**Setting the density of SrRuO3 (Imma) by biaxial strain in the (010) plane**

We want the biaxial strain in the (010) plane at which SrRuO3 (Imma) has a density of 6.408 g/cm³, give or take 0.020 g/cm³. I used PBEsol in VASP to find it. Any run would have to use one of -2, -1, 0, +1 and +2 %.

The first run, at +1 %, gives 6.495 g/cm³.

The current value is too high. The relevant fact here is that stretching a crystal usually lowers its density. Following it, the next setting is +2 %. That run gives 6.413 g/cm³.

This is close enough to 6.408 g/cm³. The search ends after two runs.